The aim here is to find the strain along [0001] under uniaxial stress at which AlCu (R-3m) has a mean nearest-neighbour distance of 2.6396 Å, to within 0.0030 Å. The runs were done with EAM in LAMMPS. Calculations are available only at the following settings: -1.2, 0, +1.2 and +2.4 %.

Starting from 0 %, the first result is 2.6028 Å.

The value so far is too low. Since stretching a crystal usually moves its atoms apart, the next setting to try is +1.2 %, which gives 2.6210 Å.

From the last two runs, a linear estimate places the target at about +2.4 %. At +2.4 %, the closest available setting, the result is 2.6393 Å.

This is within the tolerance of the target, so the search stops here after three runs.